Problem: from 8 crystals of space group I4/mcm, find a crystal with a Young's modulus of 133.87 GPa (tolerance 4.00 GPa). The Young's modulus is computed with MACE-MPA-0 in MACE 0.3.16 for one candidate at a time.

The volume per atom of each candidate is known from earlier calculations and is listed below.

| candidate | volume per atom (Å³) |
|---|---|
| Ba3AlO5 | 17.704 |
| Th2GaH4 | 13.423 |
| Th2AlH4 | 13.523 |
| Ca3TiO5 | 13.654 |
| Th2InH4 | 14.185 |
| Ba2Mg | 50.416 |
| Nb2Ni | 16.003 |
| Th2Cu | 26.055 |

For crystals of space group I4/mcm, earlier results suggest that a larger volume per atom usually comes with a lower Young's modulus, so the choice follows that trend. The calculation for Th2Cu, the first candidate, gives a Young's modulus of 58.71 GPa. The result is below the target. The next candidate should have a smaller volume per atom, and Th2AlH4 (volume per atom 13.523 Å³) gives 149.01 GPa. Linear estimate from the last two results: the target should lie at a volume per atom near 15.624 Å³. The closest remaining candidate is Nb2Ni, with 16.003 Å³. Its result is 133.27 GPa. Since this value is within the tolerance of the target, the crystal is the one sought, found after three runs.